At which pressure does the density of GeN2 (Pa-3) reach 6.859 g/cm³, within 0.020 g/cm³? Calculations with r2SCAN in the unnamed code answer this. Runs are possible only at 0, 5, 10, 15 and 20 GPa.

The calculation at 0 GPa comes first. It gives 6.529 g/cm³.

So far the value is too low. Since pressure raises the density, we move to 10 GPa. The result is 6.752 g/cm³.

A straight line through the last two runs reaches the target at about 14.8 GPa. The nearest available setting is 15 GPa. It gives 6.855 g/cm³.

That is close enough. The search took three runs.